Among 13 crystals that contain arsenic, we look for a mean nearest-neighbour distance of 2.324 Å within 0.009 Å, running r2SCAN calculations in GPAW for one candidate at a time.

For every candidate, the mean atomic mass is known in advance. The table lists it.

| candidate | mean atomic mass (u) |
|---|---|
| Ta2Nb4AsP5 (Cm) | 80 |
| AlGaIn2As4 (P-42m) | 78 |
| Rh2As (antifluorite) | 94 |
| GaAlAs2 (P3m1) | 62 |
| Al3AsP2 (P3m1) | 36 |
| GaInSbAs (Pm) | 95 |
| ZnSiAsP (I2_12_12_1) | 50 |
| BaFe2As2 (I4/mmm) | 80 |
| Al2InBi2As (Cm) | 110 |
| LaPd2As2 (I4/mmm) | 100 |
| Ga4SbAs3 (Amm2) | 78 |
| In6AsP5 (C222) | 77 |
| Al2InAsP2 (I-4m2) | 51 |

Earlier results for crystals that contain arsenic show that those with a higher mean atomic mass mostly have a larger mean nearest-neighbour distance, and this guides the choice.

The first candidate is AlGaIn2As4, and its mean nearest-neighbour distance comes out at 2.514 Å. Too high. We therefore turn to ZnSiAsP, whose mean atomic mass is lower at 50 u, and obtain 2.319 Å. This crystal is the one the search looks for, so it ends here.